Point defects in crystals that contain chlorine selected by their substitution energy

Among 9 point defects in crystals that contain chlorine, we search for one whose substitution energy equals 3.48 eV to within 0.10 eV. Each candidate is calculated in turn with PBE+D3(BJ) in the unnamed code.

For each candidate, the table below lists the distance to the site's neighbours obtained in earlier calculations.

| candidate | crystal structure | defect | mean distance to neighbours (Å) |
|---|---|---|---|
| CdCl2 | P-4m2 | Cu-doped, cell of 24 atoms | 2.26 |
| SbI3Cl8 | P-1 | O-doped, cell of 36 atoms | 1.85 |
| HfTiCl8 | P2 | Se-doped, cell of 30 atoms | 2.66 |
| ZrPCl | P3m1 | O-doped, +2.4% biaxial strain in the (0001) plane, cell of 27 atoms | 2.12 |
| Cd2BrCl3 | P3m1 | S-doped, cell of 24 atoms | 2.60 |
| Zr2TiSnN4Cl4 | Fmm2 | Ta-doped, cell of 36 atoms | 2.02 |
| CaCl2 | R-3m | S-doped, cell of 48 atoms | 2.90 |
| Ti2BrN2Cl | Pmm2 | S-doped, cell of 24 atoms | 2.41 |
| MgZnCl4 | C2/m | Bi-doped, +1.6% biaxial strain in the (100) plane, cell of 36 atoms | 2.85 |

Within point defects in crystals that contain chlorine, earlier results link a larger distance to the site's neighbours to a higher substitution energy in most cases, which offers a guide for the search.

The first candidate is Ta-doped Zr2TiSnN4Cl4, and its substitution energy comes out as 1.37 eV.

This is too low, so a crystal with a larger distance to the site's neighbours is chosen next: S-doped Cd2BrCl3, with a distance to the site's neighbours of 2.60 Å. It gives 2.39 eV.

Since the value is too low, we move to a crystal with a larger distance to the site's neighbours, namely S-doped CaCl2 at 2.90 Å. Its result is 3.46 eV.

That crystal meets the target within the tolerance, so the search concludes here, having taken three runs.